**Finding the pressure that gives ZrWSi2 (Pmmm) the wanted lattice parameter c**

Calculations with VASP at the r2SCAN level are employed to determine the pressure at which the lattice parameter c of ZrWSi2 (Pmmm) equals 4.53 Å within 0.01 Å. Only the settings 0, 3, 6 and 9 GPa are accessible to the calculations, which restricts the comparison to these points.

The opening run is made at 0 GPa and returns 4.65 Å. The result so far was too high, and since pressure usually shortens the lattice parameters, the next run used 6 GPa, which gave 4.57 Å. Drawing a straight line through the last two points suggests roughly 9.0 GPa, so the run is made at the nearest setting, 9 GPa, which yields 4.53 Å. This value is within the tolerance of the target, so no further runs were needed, and the search was complete after three runs.

The following table gathers all of the runs just described, kept in their original sequence.

| pressure (GPa) | c (Å) |
|---|---|
| 0 | 4.65 |
| 6 | 4.57 |
| 9 | 4.53 |